Among 13 crystals of three elements, we look for one with a maximum zone-centre phonon frequency without LO shift of 481.5 cm⁻¹ within 30.0 cm⁻¹. The maximum zone-centre phonon frequency without LO shift is calculated for one candidate at a time with PW91 in SIESTA 5.4.2. We list the volume per atom of the candidates in the table below. The values are taken from earlier calculations.

\begin{tabular}{lrr}
\hline
candidate & structure & volume per atom (Å³) \\
\hline
AlInP2 & P-4m2 & 23.74 \\
Na3CuI4 & P-43m & 39.40 \\
TiIrO4 & Cmmm & 10.84 \\
Cd2TeS & P-4m2 & 30.27 \\
ZnCdSe2 & R3m & 26.82 \\
NaLiS & half-Heusler & 20.22 \\
Ti2N2O & Cmc2\_1 & 16.70 \\
LuPdGe & P6\_3mc & 19.30 \\
GaH2F & P4/mmm & 12.01 \\
YSc2N3 & P-3m1 & 12.58 \\
LaZnPt2 & P4/mmm & 19.66 \\
BaZrO3 & cubic perovskite & 15.19 \\
NbRuO4 & Cmmm & 11.47 \\
\hline
\end{tabular}

The choice of candidates is guided by earlier results for crystals of three elements. In these, the maximum zone-centre phonon frequency without LO shift is mostly lower when the volume per atom is larger. The search starts with AlInP2, which gives 407.1 cm⁻¹. Too low a result calls for a smaller volume per atom. The candidate NaLiS, at 20.22 Å³, gives 258.3 cm⁻¹. The value for NaLiS went the wrong way. This shows that the volume per atom is not the only factor. Since the value is too low, BaZrO3 is taken next for its smaller volume per atom of 15.19 Å³. The result is 491.2 cm⁻¹. This crystal is the one that was sought. Its value matches the target of 481.5 cm⁻¹ within the tolerance.